The aim was to find which of 11 films that contain cadmium had an ionisation energy of 5.62 eV, within 0.04 eV. The ionisation energy was calculated for one candidate at a time with PBE in GPAW 26.7.0. For each candidate, the mean nearest-neighbour distance from earlier calculations is given here.

\begin{tabular}{lrrr}
\hline
candidate & crystal structure & film & mean nearest-neighbour distance (Å) \\
\hline
CdTe(10-10) & wurtzite & 8.1 Å & 2.78 \\
CdGeAs2(110) & I-42d & 6.4 Å & 2.49 \\
ZnCdSeS(11-20) & P3m1 & 6.1 Å & 2.41 \\
CdHgTeSe(11-20) & – & 9 Å, Te at the surface & 2.70 \\
Cd2SeS(11-20) & – & 8 Å, Se at the surface & 2.55 \\
HgCdSe2(11-20) & – & 9 Å, Se at the surface & 2.63 \\
HgCdTe2(11-20) & R3m & 9.4 Å & 2.81 \\
CdSnTe2(11-20) & R-3m & 4.5 Å & 2.85 \\
CdF2(111) & fluorite & 15.9 Å & 2.37 \\
ZnCdTe2(11-20) & P3m1 & 9.0 Å & 2.68 \\
CdSe(10-10) & wurtzite & 3.8 Å & 2.60 \\
\hline
\end{tabular}

Candidates were chosen using a trend seen in earlier results for films that contain cadmium, where a larger mean nearest-neighbour distance mostly came with a lower ionisation energy. The search began with HgCdTe2(11-20), whose ionisation energy came out as 5.15 eV. The result was below the target, and the next candidate was chosen with a smaller mean nearest-neighbour distance. This was CdHgTeSe(11-20) (2.70 Å), which gave 5.38 eV. A linear estimate from the last two results placed the target near a mean nearest-neighbour distance of 2.59 Å. The closest remaining candidate was CdSe(10-10), at 2.60 Å, which gave 5.64 eV. This crystal met the target of 5.62 eV and was therefore the one sought.